On the biaxial strain in the (0001) plane required for a specified effective hole mass in CsLi3S2 (P-3m1)

The aim is to determine the biaxial strain in the (0001) plane at which the effective hole mass of CsLi3S2 (P-3m1) reaches 2.545 mₑ to within 0.010 mₑ. The question is addressed through calculations with PBE in PySCF 2.15.1. Prior to these calculations, the crystal structures were relaxed with r2SCAN. Runs were possible at -2, -1, 0 and +1 % only, and the discussion below is confined to these settings.

A first run is made at -2 %, yielding 2.417 mₑ.

With the initial run placed at the end of the range and its result lying below the target, every remaining candidate setting lies on a single side. Of these, 0 % is taken next, and it gives 2.540 mₑ.

This is sufficiently close to the target value of 2.545 mₑ, and the search ends here.